# Tuning the density of AlGa2N3 (P3m1) by biaxial strain in the (10-10) plane

At which biaxial strain in the (10-10) plane does the density of AlGa2N3 (P3m1) reach 5.156 g/cm³, within 0.010 g/cm³? I answer this question with calculations using PET-MAD-S 1.6 in UPET 0.3.1. The available data are limited to the settings -1.6, -0.8, 0, +0.8 and +1.6 %.

I started the search at −1.6 %, where the value comes out as 5.334 g/cm³. It is known that stretching a crystal usually lowers its density. With the current value too high, this points me towards 0 %, where the result is 5.218 g/cm³. On a linear estimate from the last two runs, the target lies at about +0.86 %. The next run was therefore at +0.8 %, which is as close as the settings allow, and it gives 5.160 g/cm³. The result falls within the tolerance, and three runs were enough to reach it.